To find the pressure at which Li4GeCO6 (C2) has a minimum direct gap of 4.48 eV, within 0.02 eV, a series of PBEsol calculations was run in the unnamed plane-wave code. Only the settings 0, 4, 8, 12 and 16 GPa were available for the runs.

The search begins at 0 GPa, with a result of 4.33 eV.

The opening run sat at one end of the available settings, and the value it produced was too low. The remaining candidates all lie on one side, so 4 GPa comes next. Its result is 4.48 eV. Since this falls within the tolerance, the search is finished.